The aim is the biaxial strain in its plane at which MoTeS (single layer) has a band gap of 0.647 eV, to within 0.030 eV. Calculations use PBEsol in VASP. Only the settings -1.5, 0, +1.5 and +3 % are available for calculation, and no values in between can be run.

A first run at 0 % yields 1.157 eV. Too high, but the direction is not yet clear from a single run. A second run at +3 % gives 0.643 eV. Since the result is within the tolerance, the search ends. By interpolation between runs, the exact value 0.647 eV corresponds to about +2.98 %.